Reaching a target density in MgSiSbN (P3m1) by varying the strain along [0001] under uniaxial stress

At which strain along [0001] under uniaxial stress does the density of MgSiSbN (P3m1) come to 3.973 g/cm³, within 0.005 g/cm³? This is determined here by calculations with PBEsol, carried out in VASP. Runs can be performed at -2, -1, 0, +1 and +2 %, and at no settings in between.

Starting from +1 %, the first result is 3.962 g/cm³.

At this point the result is too low. It is known that stretching a crystal usually lowers its density. This points the search toward 0 %, where the value is 3.989 g/cm³. Both neighbouring settings, 0 % and +1 %, miss the tolerance, although the target of 3.973 g/cm³ lies between their results. The search therefore reports +1 % as the closest, with 3.962 g/cm³. Interpolating linearly between the two results gives an estimate of about +0.6 %.